Tuning the in-plane stress of HfSe2 (CdI2 type) by biaxial strain in the (0001) plane

Calculations with PBE+D3(BJ), run in VASP 6.6.1, were set up to find the biaxial strain in the (0001) plane at which the in-plane stress of HfSe2 (CdI2 type) reached 3.5 GPa, give or take 0.4 GPa. Only a fixed set of settings was available for the simulations: -3, -1.5, +1.5 and +3 %.

The search began at -1.5 %, which gave -2.3 GPa.
With the current value too low, the search drew on a basic fact: more stretching needs more tensile stress. Following it, the next run was made at +3 % and gave 3.8 GPa.
This result fell within the tolerance, so no further runs were needed. In all, the search took two runs.